The question here is which strain along [100] under uniaxial stress gives Ta3Nb3Sn2 (Pmm2) a uniaxial stress of −1.564 GPa, within 0.300 GPa. It is answered by a series of PET-OMat-S calculations in UPET 0.3.1. Calculations are available only at the settings -2, -1, +1 and +2 %.

A first calculation at +2 % gives a value of 2.827 GPa. At this stage the value was too high. It is known that more stretching needs more tensile stress. The search therefore turned to +1 %, and the result was 1.588 GPa. The last two results, joined by a straight line, point to about −1.5 %. Since the nearest available setting is −2 %, the next run is made there. It gives −3.694 GPa. From the last two runs, a linear estimate puts the target at roughly −0.8 %. At −1 %, the nearest setting available, the result is −1.473 GPa. That result is within the tolerance, and the search is complete after four runs.